Matching a target maximum zone-centre phonon frequency without LO shift within a set of crystals of three elements

10 crystals of three elements are candidates. Goal: maximum zone-centre phonon frequency without LO shift 2443 cm⁻¹ within 20 cm⁻¹. The maximum zone-centre phonon frequency without LO shift of each is computed in turn with WC in SIESTA 5.4.2.

The mean atomic mass of each candidate is already known:

| candidate | structure | mean atomic mass (u) |
|---|---|---|
| ZnGeO2 | Pmc2_1 | 42.5 |
| Al2NiRu | P4/mmm | 53.4 |
| LaZn3C2 | P6/mmm | 59.8 |
| TiWTe8 | P422 | 125.3 |
| MgCuS2 | C2/m | 38.0 |
| TaNbAl6 | Cmmm | 54.5 |
| YHO2 | Pmn2_1 | 30.5 |
| BaMoO3 | cubic perovskite | 56.3 |
| CuPtSn2 | P-3m1 | 124.0 |
| LiPSe2 | P4/mmm | 49.0 |

Guide for the choice: in earlier results on crystals of three elements, those with a higher mean atomic mass mostly had a lower maximum zone-centre phonon frequency without LO shift. The search begins with Al2NiRu, which gives 391 cm⁻¹. That is too low. Next comes a crystal with a lower mean atomic mass: YHO2, at 30.5 u. It gives 2444 cm⁻¹. With a target of 2443 cm⁻¹, this crystal meets the criterion, and no further crystals are needed.